### Matching a required Fermi velocity among crystals of space group I4/mmm

One at a time, candidates from 9 crystals of space group I4/mmm are calculated with TPSS in VASP until one shows a Fermi velocity of 2.77 ×10⁵ m/s, within 0.08 ×10⁵ m/s. All structures used here had first been relaxed with PBEsol.

The mean atomic mass of each candidate is already known and is listed below.

| candidate | mean atomic mass (u) |
|---|---|
| TaAl2Ru | 84.0 |
| Ni2Cu | 60.3 |
| VAl3 | 33.0 |
| Co2NiCu | 60.0 |
| TaAl3 | 65.5 |
| Ti2W | 93.2 |
| InCo2Ni | 72.8 |
| TiTaAl2 | 70.7 |
| TaSi2 | 79.0 |

Earlier results for crystals of space group I4/mmm show that those with a higher mean atomic mass mostly have a higher Fermi velocity. This relation guides the choice among the candidates.

The first candidate is TiTaAl2, whose Fermi velocity comes out as 4.36 ×10⁵ m/s.

This is too high, so a crystal with a lower mean atomic mass comes next: Co2NiCu, with a mean atomic mass of 60.0 u. It gives 2.84 ×10⁵ m/s.

It is thus the crystal that was looked for.